# Screening crystals of space group R3m that contain sulfur for a target bulk modulus

Our goal is a crystal with a bulk modulus of 81.99 GPa, within 2.00 GPa, among 10 crystals of space group R3m that contain sulfur. With PET-OMAD-S in UPET 0.3.1, we calculate one candidate at a time until we find one.

For every candidate the volume per atom is known from earlier calculations, and the table below summarises these values.

| candidate | volume per atom (Å³) |
|---|---|
| CuSiAsS | 18.7 |
| GeS | 19.5 |
| CdHgTeS | 29.5 |
| Zn2SeS | 20.7 |
| In2CS | 20.6 |
| Mg2Zn3SeS4 | 21.2 |
| Al2CS | 15.3 |
| MgCd3Te2S2 | 28.8 |
| Ga2CS | 15.8 |
| CdZnS2 | 21.9 |

Since earlier results for crystals of space group R3m that contain sulfur show that those with a larger volume per atom mostly have a lower bulk modulus, we let the volume per atom guide our choice.

The first candidate is CdHgTeS, and the calculation gives 45.88 GPa. That falls short of the target, so we move to In2CS, which has a smaller volume per atom of 20.6 Å³. The calculation gives 70.52 GPa. A straight line through the last two results puts the target at a volume per atom of about 16.5 Å³. Nearest remaining: Ga2CS (15.8 Å³), which gives 91.20 GPa. A straight line through the last two results puts the target at a volume per atom of about 17.9 Å³. Of the candidates left, CuSiAsS is closest, at 18.7 Å³. It gives 82.28 GPa. This matches the target of 81.99 GPa, so the search stops after four runs.